# Search among crystals that contain gallium for a set effective electron mass

Using VASP with r2SCAN+D4, candidates among 10 crystals that contain gallium are calculated one by one until one has an effective electron mass of 0.187 mₑ, within 0.003 mₑ. Structures used here were first relaxed at the PBE+D3(BJ) level.

Earlier calculations give the minimum direct gap of each candidate:

\begin{tabular}{lrr}
\hline
candidate & structure & minimum direct gap (eV) \\
\hline
GaIn3Se4 & Pm & 0.7 \\
Ga3InSe3S & P3m1 & 1.1 \\
GaSe & P6\_3mc & 1.3 \\
Ga2In4Se5S & Cm & 0.9 \\
GaInTeSe & P-6m2 & 0.7 \\
GaInS2 & R3m & 1.4 \\
GaInS2 & P-6m2 & 1.4 \\
Ga3InTeSe3 & P3m1 & 0.8 \\
Ga5InTe6 & Cm & 1.0 \\
GaInSeS & Pm & 1.1 \\
\hline
\end{tabular}

Choice of candidate uses a trend from earlier results: among crystals that contain gallium, those with a larger minimum direct gap mostly have a larger effective electron mass.

For GaSe, taken first, the effective electron mass is 0.132 mₑ.

The result is below target. Next comes GaInS2 (R3m), whose minimum direct gap is larger at 1.4 eV, and it gives 0.188 mₑ.

This is the crystal that was looked for, so the search stops here.